For Ni2PCl (P-4m2), the biaxial strain in the (001) plane was sought at which the density equals 4.615 g/cm³ to within 0.009 g/cm³, using VASP 6.6.1 with PBE. The runs are restricted to the settings 0, +1, +2 and +3 %.

Starting at 0 % gave 4.793 g/cm³. Because stretching a crystal usually lowers its density, a result that is too high indicates on which side the next setting lies. +2 % was therefore run, giving 4.670 g/cm³.

From a straight line through the last two points, the target is expected at approximately +2.9 %, so the nearest available setting, +3 %, was used next, giving 4.611 g/cm³. This is within the tolerance of the target, and the search was ended after three runs.